### Finding a set ionisation energy among films with (11-20) faces

Target: an ionisation energy of 5.71 eV, within 0.07 eV. Candidates: 12 films with (11-20) faces. Each is calculated in turn with revPBE in GPAW. Relaxation of the structures was done earlier, with PBEsol.

Known band gap, taken from earlier calculations, per candidate:

```
candidate,crystal structure,film,band gap (eV)
YCuO2(11-20),R-3m,5.3 Å,1.641
AlN(11-20),wurtzite,6.2 Å,2.896
MgZn2CdS4(11-20),P3m1,3.9 Å,3.190
CdZnS2(11-20),P3m1,3.9 Å,2.904
Zn2PI(11-20),R3m,4.0 Å,2.778
In3SbP2(11-20),P3m1,6.5 Å,0.533
CdPbSeS(11-20),R3m,8.1 Å,1.319
Ga2SbAs(11-20),R3m,8.3 Å,0.888
InBAsP(11-20),P3m1,7.4 Å,0.816
MgZnHgS3(11-20),P3m1,7.9 Å,1.975
CsRbSnF6(11-20),P3m1,12.4 Å,4.980
Zn4SeS3(11-20),P3m1,3.8 Å,3.307
```

In earlier data on films with (11-20) faces, candidates whose band gap is larger mostly also have an ionisation energy that is higher. The next pick relies on this.

Starting with In3SbP2(11-20) gives an ionisation energy of 4.82 eV. The result is below the target. YCuO2(11-20) has a larger band gap (1.641 eV) and is tried next. It gives 3.28 eV. For YCuO2(11-20), the value moved the wrong way. The band gap is not the only factor. The search goes on. To bring the value up, a larger band gap was needed. CsRbSnF6(11-20), at 4.980 eV, was calculated and returned 7.71 eV. A linear estimate from the last two results gives a band gap of about 3.473 eV. The nearest candidate left is Zn4SeS3(11-20) (3.307 eV). Result: 6.00 eV. The last two results, joined by a straight line, point to a band gap of about 3.023 eV. CdZnS2(11-20), at 2.904 eV, is the closest left. It gives 6.16 eV. The rule of thumb fails for CdZnS2(11-20). Its result lies further from the target. Other things than the band gap matter too. Search continues. The next candidate, Zn2PI(11-20), has a smaller band gap of 2.778 eV, chosen because the last result was too high. Its result is 5.69 eV. That matches 5.71 eV. Search done after six runs.